Among 11 crystals of four elements, one with a Fermi velocity of 6.016 ×10⁵ m/s, within 0.200 ×10⁵ m/s, is wanted. The calculations are done with WC in GPAW, candidate by candidate. The crystal structures were relaxed beforehand with r2SCAN, a different method from the one used for these calculations.

For every candidate, the mean atomic mass is already known. It is given in the following table.

| candidate | structure | mean atomic mass (u) |
|---|---|---|
| CoNiSiGe | Pmm2 | 54.6 |
| PtGeTeSe | P4/mmm | 118.6 |
| CuGeTeSe | P4/mmm | 85.7 |
| HfTaSiC | R3m | 99.9 |
| AlGaSbN | Pmm2 | 58.1 |
| LiCdPtSn | F-43m | 108.3 |
| CuPdSnBi | P3m1 | 124.4 |
| TiTaSiC | R3m | 67.2 |
| HgSnTeS | P4/mmm | 119.7 |
| InCuAgIr | Pmmm | 119.6 |
| CuAgSnBi | P3m1 | 124.8 |

Earlier results for crystals of four elements show that those with a higher mean atomic mass mostly have a higher Fermi velocity. We use this to guide the choice of the next candidate. A first calculation for PtGeTeSe gives 9.831 ×10⁵ m/s. Too high. The next choice is CuGeTeSe, with a lower mean atomic mass of 85.7 u, and it yields 6.080 ×10⁵ m/s. That is close enough to 6.016 ×10⁵ m/s, and the search among the crystals is complete.